Finding the share of N replaced by C that gives Ta2N (P-31m) a chosen density

We want the density of Ta2N (P-31m) to come to 15.45 g/cm³, within 0.02 g/cm³, and ask which share of N replaced by C achieves this. The answer comes from PET-MAD-S 1.6 calculations in UPET. Only the settings 0, 33.3, 66.7 and 100 % are open to calculation, and no values in between can be tried.

We begin at 100 % and obtain 15.10 g/cm³. Starting at an end of the range gave a value that was too low. That leaves a single direction to search in, and the next choice is 66.7 %. It yields 15.23 g/cm³. By a straight-line estimate from the two latest runs, we need about 10 %. The closest setting is 0 %, which gives 15.59 g/cm³. A straight line through the last two runs reaches the target at about 26 %. The nearest setting available is 33.3 %, which gives 15.44 g/cm³. The search is finished, since this value is close enough to 15.45 g/cm³. It took four runs.